Progress on finding the biaxial strain in the (001) plane that gives Al3Ga2As5 (I-4m2) the wanted band gap

Our aim was to locate the biaxial strain in the (001) plane at which Al3Ga2As5 (I-4m2) has a band gap of 1.03 eV, allowing a deviation of 0.01 eV, and we did this through a series of PBE calculations in VASP. Our runs are restricted to -1.6, -0.8, 0, +0.8 and +1.6 %, which means any answer must come from among these points.

We began at 0 % and obtained 0.99 eV.

The result lay too low. To learn which way to move, we ran a second calculation at +1.6 %, giving 0.78 eV.

The last step went the wrong way, so we moved to the other side, to -0.8 %, which gave 1.03 eV.

This lies within the tolerance, so the search ended here after three runs.